The strain along [001] under uniaxial stress at which LiFeP (P4/nmm) reaches a chosen mean nearest-neighbour distance

Using LDA in VASP, we calculate the mean nearest-neighbour distance of LiFeP (P4/nmm) at several values of the strain along [001] under uniaxial stress until it reaches 2.2893 Å, within 0.0030 Å. Here the available settings are -3, -1.5, 0, +1.5 and +3 %, and results exist for no others.

Starting at 0 %, the result is 2.3042 Å.

We know that stretching a crystal usually moves its atoms apart. With the value so far too high, this tells us to continue with -3 %, and that run yields 2.2747 Å.

A straight line through the last two runs reaches the target at about -1.5 %. The nearest available setting is -1.5 %, which gives 2.2887 Å.

Since this lies within the tolerance of the target value, we stop here, having made three runs in total.